**Screening crystals of space group P-43m that contain tellurium for a target band gap**

Our task is to find, among 9 crystals of space group P-43m that contain tellurium, a crystal whose band gap is 1.78 eV, within 0.08 eV. Each candidate is calculated in turn with PBE, using the unnamed plane-wave code.

Earlier calculations have already provided the volume per atom for all candidates. They are collected in the following table.

```json
[
  {"candidate": "ZnBe3Te4", "volume per atom (Å³)": 24.33},
  {"candidate": "MgZn3Te4", "volume per atom (Å³)": 30.73},
  {"candidate": "Cd3HgTe4", "volume per atom (Å³)": 36.42},
  {"candidate": "Te4O", "volume per atom (Å³)": 24.73},
  {"candidate": "Cd3Te5", "volume per atom (Å³)": 39.24},
  {"candidate": "Be4TeSe3", "volume per atom (Å³)": 18.65},
  {"candidate": "Zn3CdTe4", "volume per atom (Å³)": 31.07},
  {"candidate": "PdTe5", "volume per atom (Å³)": 40.85},
  {"candidate": "Bi4Te3", "volume per atom (Å³)": 39.30}
]
```

We let earlier results for crystals of space group P-43m that contain tellurium guide the choice. In those, a larger volume per atom mostly came with a smaller band gap.

Our first candidate, PdTe5, has a band gap of 0.00 eV. Too low, then, and so the next candidate should have a smaller volume per atom. We take ZnBe3Te4 (24.33 Å³) and find 1.88 eV. Joining the last two results by a straight line, we expect the target at a volume per atom near 25.21 Å³. The closest remaining candidate is Te4O (24.73 Å³), which gives 0.00 eV. After three runs, the search ends without a match. Taken together, the results so far and the rule that guided the search place the wanted crystal at a volume per atom between 24.33 Å³ and 24.73 Å³, yet none of the untried candidates falls in that range. The closest result was that of ZnBe3Te4, at 1.88 eV.